Locating the target effective electron mass in a screen of crystals that contain nitrogen

Using AM05 in SIESTA 5.4.2, we calculate the effective electron mass of 9 crystals that contain nitrogen one by one until one reaches 0.347 mₑ within 0.020 mₑ. The structures used here had been relaxed with r2SCAN.

Earlier calculations give the following minimum direct gap for the candidates:

```
candidate  structure  minimum direct gap (eV)
BaHfN2O8       P-3m1                    3.020
YScInN3         Imm2                    1.460
AlB2N3        Cmc2_1                    4.594
AlGaB2N4         R3m                    3.728
Hf3Si3N8          C2                    1.770
Zr3N2O3       Cmc2_1                    2.777
HfZnN2      I4_1/amd                    1.644
YScGaN3         Imm2                    1.511
YScBN3          Imm2                    0.860
```

In earlier results for crystals that contain nitrogen, the effective electron mass is mostly larger where the minimum direct gap is larger. This is used to pick candidates.

HfZnN2 comes first and gives 0.373 mₑ. The result is above the target, so the next candidate has a smaller minimum direct gap. YScGaN3, at 1.511 eV, gives 0.345 mₑ. The target of 0.347 mₑ is met, and the search ends with this crystal.